### Thickness of a film with (001) faces as a control on the electron affinity of TiO2 (I4_1/amd)

The task was to find the thickness of a film with (001) faces that brought the electron affinity of TiO2 (I4_1/amd) to 4.818 eV, within 0.006 eV. Calculations were done with PBE in VASP. The available runs covered 4.9, 9.7, 14.6 and 19.4 Å and no other settings.

We started at 9.7 Å, which gave 4.780 eV. Too low, with no direction known from one run: the next run was at 19.4 Å and gave 4.836 eV. The results at 9.7 Å and 19.4 Å bracketed the target. A run at 14.6 Å, between the two, gave 4.821 eV. The value was within the tolerance, which ended the search.

The runs are listed below in the order in which they were done.

```
thickness (Å)  electron affinity (eV)
9.7                             4.780
19.4                            4.836
14.6                            4.821
```